The question here is which of 10 crystals that contain tin has a mean nearest-neighbour distance of 2.09 Å, within 0.02 Å. The mean nearest-neighbour distance is calculated one candidate at a time with PBEsol+D3 in GPAW 26.7.0.

To guide the choice, the table below gives the known mean atomic mass of every candidate.

| candidate | structure | mean atomic mass (u) |
|---|---|---|
| CdSnO2 | P4mm | 65.8 |
| ZnBeSn2As4 | I-42m | 76.4 |
| Ca3SnO | Pm-3m | 51.0 |
| CaCdSn2O6 | R3 | 48.6 |
| CaSnO3 | R-3 | 41.4 |
| Ba3SnO | Pm-3m | 109.3 |
| SnO2 | rutile | 50.2 |
| CaSn2PbO6 | P4/mmm | 58.1 |
| SiGe5Sn2 | P3m1 | 78.6 |
| Zn2GeSnAs4 | I-4 | 77.7 |

Earlier results for crystals that contain tin show that those with a higher mean atomic mass mostly have a larger mean nearest-neighbour distance. This guides the choice of the next candidate. We start with ZnBeSn2As4, which gives 2.36 Å. Since the value is too high, the next candidate is CaSn2PbO6, with a lower mean atomic mass of 58.1 u. Its result is 2.18 Å. Following a straight line through the last two results, the target should lie near a mean atomic mass of 48.9 u. The closest remaining candidate, CaCdSn2O6 at 48.6 u, gives 2.09 Å. This crystal therefore meets the requirement, which completes the search.